Using LDA in SIESTA, the density of Cu2IrReN6 (R-3) is calculated at several values of the pressure until it comes to 10.308 g/cm³, within 0.030 g/cm³. Only the following settings can be run: 0, 4, 8, 12 and 16 GPa.

The first run, at 0 GPa, gives 9.892 g/cm³. Current value: too low. Because pressure raises the density, the search moves toward 4 GPa. Result: 10.031 g/cm³.

Drawing a straight line through the last two points puts the target near 12.0 GPa. We run at 12 GPa, the closest setting, and get 10.294 g/cm³. This is within the tolerance, so the search stops here.